Task: find the strain along [0001] under uniaxial stress at which WN (WC type) has a volume per atom of 10.44 Å³ (tolerance 0.01 Å³). Method: r2SCAN, in VASP 6.6.1. Restriction: the setting is limited to 0, +1.5, +3 and +4.5 %.

First run, at +3 %: 10.37 Å³. The value so far is too low. Since stretching a crystal usually gives it more volume, the next setting is +4.5 %, on the side this indicates. It gives 10.44 Å³. That meets the target of 10.44 Å³ within the tolerance, so no further run is needed.